Using PBEsol in Quantum ESPRESSO 7.5, we look for the biaxial strain in the (0001) plane that brings the volume per atom of MgZnSn2O6 (R3) to 11.114 Å³, within 0.030 Å³. What we have to work with is a fixed set of settings, namely -2, -1, 0, +1 and +2 %.

Beginning at 0 %, the result is 11.391 Å³. The value so far is too high, and since stretching a crystal usually gives it more volume, the next setting to try is -1 %, which gives 11.260 Å³. Drawing a straight line through the last two points puts the target near -2.1 %, so we go to -2 %, the closest available setting, and get 11.130 Å³. That is within the tolerance of the target, so the search stops here.